This section searches 13 crystals that contain beryllium for a volume per atom of 22.8 Å³, within 0.6 Å³. Calculations are done individually with VASP, using PBE.

For all candidates the mean atomic mass is available in advance:

\begin{tabular}{lr}
\hline
candidate & mean atomic mass (u) \\
\hline
ZnBe2Se3 (P1) & 53.4 \\
Be3CdTe4 (P1) & 81.2 \\
ZnBe3Se4 (Amm2) & 51.0 \\
Zn2BeSe3 (P3m1) & 62.8 \\
CsBe (P4/mmm) & 71.0 \\
BeCd2Se3 (P4mm) & 78.5 \\
Be3Te2S (C2/m) & 52.4 \\
Be3TeSe2 (I-4m2) & 52.1 \\
BeCdO2 (P4/nmm) & 38.4 \\
Be3H2 (P4/mbm) & 5.8 \\
BeGe (P-3m1) & 40.8 \\
Zn2BeSe3 (Cm) & 62.8 \\
BeTe (Cm) & 68.3 \\
\hline
\end{tabular}

The selection uses a trend from earlier results for crystals that contain beryllium: where the mean atomic mass is higher, the volume per atom is mostly larger. The search starts with Zn2BeSe3 (Cm), which gives 21.4 Å³. Below target. Next is BeTe, with a higher mean atomic mass (68.3 u). Result: 22.8 Å³. This crystal is the one sought, and the search ends.